### Determination of the share of P replaced by Sb at which GaP (zinc blende) attains a specified lattice parameter a

Calculations with PBEsol in SIESTA are used to establish the share of P replaced by Sb that gives GaP (zinc blende) a lattice parameter a of 6.15 Å, to within 0.03 Å. Runs are limited to the following settings: 0, 25, 50, 75 and 100 %.

A first calculation is made at 0 %, with the result 5.48 Å.
At the outermost setting used in the first run, the value came out too low, which leaves only the settings on one side. Of these, 50 % is taken next and gives 5.82 Å.
From a straight line through the two latest points, the target is expected at about 99 %. A run at 100 %, the nearest possible setting, gives 6.15 Å.
The target of 6.15 Å is thus reached within the tolerance, and the search ends here.